We look among 8 crystals that contain yttrium for a formation energy of -1.93 eV/atom within 0.06 eV/atom, calculating one candidate after another with MACE-MPA-0 in MACE. Known mean nearest-neighbour distances of the candidates, from earlier calculations:

| candidate | mean nearest-neighbour distance (Å) |
|---|---|
| Y3Al3Ga2N8 (Pm) | 1.975 |
| YSc5N6 (Pmmm) | 2.266 |
| Y3InN (Pm-3m) | 2.619 |
| YGaIn2As4 (Pmm2) | 2.786 |
| Gd2YO2 (I4/mmm) | 2.589 |
| YScInN3 (Pmmm) | 2.313 |
| YAl2Ga2InAs6 (Cm) | 2.513 |
| YCo2 (cubic Laves) | 2.684 |

The choice is guided by earlier results for crystals that contain yttrium: a larger mean nearest-neighbour distance mostly means a higher formation energy.

YGaIn2As4 comes first and yields -0.32 eV/atom. Too high, hence YSc5N6, with mean nearest-neighbour distance 2.266 Å, which is smaller. It gives -1.89 eV/atom. This is the crystal sought. The search took two runs.